Calculations with PBEsol in VASP 6.6.1 determine at which thickness of a film with (10-10) faces the density of states near the Fermi level of NiCu (R-3m) comes to 1.170 states/eV per atom within 0.008 states/eV per atom. The available settings are limited to 3.6, 4.3, 5 and 5.7 Å.

We start at 5 Å and obtain 1.110 states/eV per atom. Since one run alone does not reveal the direction and the value is too low, we try 4.3 Å next and obtain 1.164 states/eV per atom. This satisfies the tolerance, and the search concludes.